Screening crystals that contain oxygen for a specified volume per atom

To find a crystal with a volume per atom of 13.4 Å³, within 0.2 Å³, among 15 crystals that contain oxygen, the candidates are calculated successively with PBE in VASP 6.6.1.

The table below gives the mean atomic mass of every candidate, which is known in advance.

| candidate | mean atomic mass (u) |
|---|---|
| Lu4Al3GaO12 (R3) | 52.1 |
| SiSn3O8 (Pmmm) | 42.7 |
| BaMoO3 (cubic perovskite) | 56.3 |
| NbAsO4 (Cmcm) | 38.6 |
| KNaSb2O6 (R3) | 40.2 |
| Al3GaO6 (Pm) | 24.7 |
| BaSnO3 (P6_3/mmc) | 60.8 |
| Zr4BiSb3O14 (R-3m) | 52.9 |
| Mg2ZnGeO4 (P2/m) | 31.3 |
| LuGaO3 (R-3) | 58.5 |
| Li2CoRhO4 (C2/m) | 30.0 |
| TeO2 (P4_32_12) | 53.2 |
| ZrHfO4 (P-4m2) | 55.6 |
| HfTi2SnO8 (Imm2) | 43.4 |
| TaInO4 (Cmc2_1) | 60.0 |

Among crystals that contain oxygen, a higher mean atomic mass has in earlier results mostly gone together with a larger volume per atom. The search draws on this tendency.

The first candidate is ZrHfO4, for which the volume per atom comes out as 11.4 Å³.

Being too low, this value points to a crystal with a higher mean atomic mass. BaSnO3, with 60.8 u, is calculated next and gives 17.1 Å³.

This result is too high, so a crystal with a lower mean atomic mass is taken next: BaMoO3, with a mean atomic mass of 56.3 u. It gives 13.5 Å³.

This crystal thus satisfies the criterion, and the search ends here.